## Screening crystals of space group Imm2 that contain platinum for a given mean nearest-neighbour distance

Among 8 crystals of space group Imm2 that contain platinum, one with a mean nearest-neighbour distance of 2.71 Å, within 0.01 Å, is sought. Candidates are calculated one at a time with PBE in SIESTA.

Already available for each candidate is its mean atomic mass, as follows.

\begin{tabular}{lr}
\hline
candidate & mean atomic mass (u) \\
\hline
Sr2PtS2O2 & 66.63 \\
NbNiPt & 115.56 \\
VNiPt & 101.57 \\
TiNiPt & 100.55 \\
PtRu3 & 124.57 \\
NiPtMo & 116.57 \\
CoNiPtSi6 & 53.47 \\
Al2CoPt2 & 100.61 \\
\hline
\end{tabular}

Earlier results for crystals of space group Imm2 that contain platinum show that those with a higher mean atomic mass mostly have a larger mean nearest-neighbour distance, and this guides the choice. The search starts with CoNiPtSi6, which gives 2.36 Å. That lies below the target. Choosing a higher mean atomic mass leads to NbNiPt, at 115.56 u, which gives 2.71 Å. That meets the target: NbNiPt, with 2.71 Å, found in two runs.